# Selection of crystals that contain hafnium by band gap

The question was which of 15 crystals that contain hafnium had a band gap of 4.87 eV, within 0.20 eV. It was answered by PBE calculations in GPAW, one candidate after another. Relaxed structures were taken from prior PBEsol calculations. The mean atomic mass was available for all candidates before the search and is shown in the following table.

| candidate | structure | mean atomic mass (u) |
|---|---|---|
| HfMo3N4 | P-3m1 | 65.3 |
| Hf3Zn | Pmm2 | 150.2 |
| ZrHfSiGeO8 | I-4m2 | 41.5 |
| ZrHfSn2O6 | R3m | 60.3 |
| ZrHfGe2O6 | R3m | 51.1 |
| ZrHf2TiS8 | P-42m | 62.7 |
| Hf3Si5Ge4C4 | Pm | 63.4 |
| Sr4ZrHf2SnO12 | P2/m | 55.5 |
| SrMgHfTiO6 | Pmmm | 43.4 |
| ZrHfSn2Se8 | C2 | 94.9 |
| HfTa4NbC6 | P3m1 | 88.9 |
| Zr3HfS8 | P-43m | 59.1 |
| HfNbN2 | P4/mmm | 74.9 |
| Zr3Hf2Ti3N8 | P2/m | 55.4 |
| ScHfB2 | Pmc2_1 | 61.3 |

Candidates were chosen using a trend seen in earlier results for crystals that contain hafnium, where a higher mean atomic mass mostly came with a smaller band gap. The search began with ZrHfSn2Se8, whose band gap came out as 0.82 eV. The result was below the target, and the next candidate was chosen with a lower mean atomic mass. This was ZrHfSiGeO8 (41.5 u), which gave 4.79 eV. With this, the crystal matching 4.87 eV had been found, after two runs.